At which pressure does LaB6 (Pm-3m) reach a lattice parameter a of 4.1291 Å, within 0.0030 Å? I worked this out with PBEsol calculations in VASP 6.6.1. Runs are possible at 0, 2.5, 5 and 10 GPa and at no setting in between.

First I tried 5 GPa and got 4.0947 Å. With the current value too low, and given that pressure usually shortens the lattice parameters, the sensible next step was 2.5 GPa. It produced 4.1123 Å. Going by a straight line through the last two points, about 0.1 GPa should hit the target. The nearest setting, 0 GPa, gave 4.1309 Å. Since that falls inside the tolerance, no further runs were needed. In total it took three runs.